Search over biaxial strain in the (001) plane for a target density of Fe2PtRu (P4/mmm)

Calculations with PBEsol in GPAW 26.7.0 are used to find the biaxial strain in the (001) plane at which the density of Fe2PtRu (P4/mmm) comes to 13.24 g/cm³, within 0.01 g/cm³. Runs are possible at -0.5, 0, +0.5 and +1 % and at no other settings.

A first run was made at 0 %, giving 13.18 g/cm³.

The result so far is too low. Given that stretching a crystal usually lowers its density, the appropriate next setting is -0.5 %, and the value obtained with it is 13.24 g/cm³.

As the target is reached within the tolerance, the search is stopped. Two runs were made in all.